Here the goal is a volume per atom of 11.27 Å³ for Zr2Hf3N5 (R-3m), within 0.02 Å³, and the setting to vary is pressure. All runs use r2SCAN in VASP 6.6.1. Runs were only possible at 0, 4, 8 and 12 GPa, so the answer is limited to those points.

A first run at 0 GPa yields 11.73 Å³. So far the result is too high, and pressure lowers the volume per atom. That points to 8 GPa, and running it gave 11.41 Å³. Linearly, the last two runs point to about 11.5 GPa. I used 12 GPa, the nearest setting, and got 11.27 Å³. That matches 11.27 Å³ within tolerance, so the search is done.

If you want to check the numbers, every run is in the table below, in the order of the steps above.

| pressure (GPa) | volume per atom (Å³) |
|---|---|
| 0 | 11.73 |
| 8 | 11.41 |
| 12 | 11.27 |